Target: a minimum direct gap of 0.6 eV, within 0.1 eV. Candidates: 12 crystals of three elements. Method: r2SCAN in VASP 6.6.1, one candidate per run. The geometries used here were relaxed with r2SCAN+D3(BJ) in an earlier step.

Each candidate's mean atomic mass is known in advance and listed below.

```
candidate,mean atomic mass (u)
P8Se11O (P1),56.6
AlB3N4 (Pmm2),14.4
AsPTe3 (C2/m),97.7
Cu2SO4 (P2/c),31.9
WMo2S6 (P-6m2),63.1
MoTeSe (P6_3mc),100.8
BiSCl (Pnma),92.2
CuTe2I (P2_1/c),111.4
Bi2Te2Se (R-3m),150.4
MgSn5O6 (Cm),59.5
Sb4Te3Se3 (Cm),110.7
MgSnO2 (P4mm),43.8
```

For crystals of three elements, earlier results show mean atomic mass and minimum direct gap mostly moving in opposite directions. A higher mean atomic mass therefore points to a smaller minimum direct gap.

For MgSnO2, the first candidate, the minimum direct gap comes out as 2.5 eV. This is too high, so the next candidate has a higher mean atomic mass: CuTe2I, at 111.4 u. It gives 1.0 eV. Since the result lies above the target, Bi2Te2Se comes next, with a higher mean atomic mass of 150.4 u. Its value is 0.5 eV. The search ends here. This crystal meets the target of 0.6 eV.